### The shear modulus of crystals that contain nickel and the search for a wanted value

Among 12 crystals that contain nickel, we look for one whose shear modulus comes to 62.27 GPa within 1.00 GPa, calculating the shear modulus with MEAM in LAMMPS 22 Jul 2025 for one candidate after another. For each of the candidates, the volume per atom has been determined in previous calculations. The values are as follows.

| candidate | structure | volume per atom (Å³) |
|---|---|---|
| Ti3Ni5 | Amm2 | 12.8 |
| NiPd3 | Cu3Au type | 14.0 |
| MnCo2Ni | P4mm | 11.3 |
| MnFe3Ni12 | P4/mmm | 11.2 |
| FeCo3Ni | R3m | 11.2 |
| NiPd | P-3m1 | 13.1 |
| MnFe2Ni3 | P4/mmm | 11.6 |
| MnCoNi6 | C2/m | 11.1 |
| Fe3CoNi8 | C2/m | 11.2 |
| Ni3Pd2 | Immm | 12.6 |
| Mn5Fe4Co6Ni | Fmmm | 11.5 |
| AlNi | CsCl type | 11.9 |

Earlier results for crystals that contain nickel show that those with a larger volume per atom mostly have a lower shear modulus. This guides the choice among the candidates. A first calculation, for AlNi, gives 72.36 GPa. As the last result is too high, we move to Ti3Ni5, whose volume per atom is larger at 12.8 Å³, and obtain 58.63 GPa. On a linear estimate from the last two results, the target corresponds to a volume per atom of roughly 12.6 Å³. The closest remaining candidate is Ni3Pd2, at 12.6 Å³, which yields 62.25 GPa. This meets the target 62.27 GPa within the tolerance, and the search among the crystals concludes after three runs.